We look for the pressure that brings the lattice parameter c of MgTa2O6 (P4_2/mnm) to 9.2289 Å (tolerance 0.0080 Å), calculating with SevenNet-0 in SevenNet 0.13.0. Keep in mind that runs are restricted to 0, 4, 8, 12 and 16 GPa.

A first run at 12 GPa comes out at 9.1430 Å. The value so far is too low. Since pressure usually shortens the lattice parameters, the next setting to try is 8 GPa. It gives 9.1824 Å. A straight line through the last two runs reaches the target at about 3.3 GPa. The nearest available setting is 4 GPa, which gives 9.2265 Å. This meets the target, and we stop.